At which strain along [010] under uniaxial stress does Ga4In4As3P5 (Cm) reach a minimum direct gap of 1.046 eV, within 0.005 eV? HSE06 calculations in VASP 6.6.1 answer this. The crystal structures were relaxed beforehand with PBE. Only the settings -0.8, 0, +0.8 and +1.6 % are available for runs.

At 0 %: 1.096 eV. Too high, and one run shows no direction, so a second run follows at +0.8 %: 1.049 eV. This lies within the tolerance. Done after two runs.